To find which of 10 crystals of three elements had a maximum zone-centre phonon frequency without LO shift of 515.3 cm⁻¹ (tolerance 10.0 cm⁻¹), I calculated the maximum zone-centre phonon frequency without LO shift candidate by candidate using UPET 0.3.1 with PET-OMat-S.

Values of mean nearest-neighbour distance for all candidates were available from earlier calculations, as follows:

| candidate | structure | mean nearest-neighbour distance (Å) |
|---|---|---|
| TiRuO3 | R3c | 1.9948 |
| Li2IrO3 | C2/m | 1.8832 |
| MnPbO4 | Cmmm | 1.9813 |
| V2FeAu | P4/mmm | 2.4587 |
| Sc4In3N7 | C2/m | 2.2579 |
| TiWSi4 | Amm2 | 2.5444 |
| Li6BiN | P-6m2 | 2.2644 |
| Ru4SbP | P4mm | 2.3776 |
| TaGaSi | P3_212 | 2.6407 |
| Al3Ni4Sn | Im-3m | 2.5649 |

Among crystals of three elements, earlier results showed mean nearest-neighbour distance and maximum zone-centre phonon frequency without LO shift mostly moving in opposite directions: a larger mean nearest-neighbour distance usually meant a lower maximum zone-centre phonon frequency without LO shift. This guided the choice. I started with MnPbO4, which gave 632.4 cm⁻¹. That was too high, so I took a crystal with a larger mean nearest-neighbour distance next: Sc4In3N7, with a mean nearest-neighbour distance of 2.2579 Å. It gave 586.5 cm⁻¹. The result was above the target, so the next candidate needed a larger mean nearest-neighbour distance. I chose V2FeAu (2.4587 Å), which gave 256.0 cm⁻¹. From a linear estimate based on the last two results, the target corresponded to a mean nearest-neighbour distance of roughly 2.3012 Å. The closest remaining candidate was Li6BiN, at 2.2644 Å, which gave 552.3 cm⁻¹. Joining the last two results with a straight line gave about 2.2887 Å for the mean nearest-neighbour distance needed. I picked Ru4SbP (2.3776 Å), the nearest one left, and got 410.8 cm⁻¹. After five runs, I stopped the search with nothing found. The target was 515.3 cm⁻¹. The results and the search rule put the wanted mean nearest-neighbour distance between 2.2644 Å and 2.3776 Å, and no candidate left untried had a mean nearest-neighbour distance there. The nearest we got was Li6BiN, with 552.3 cm⁻¹.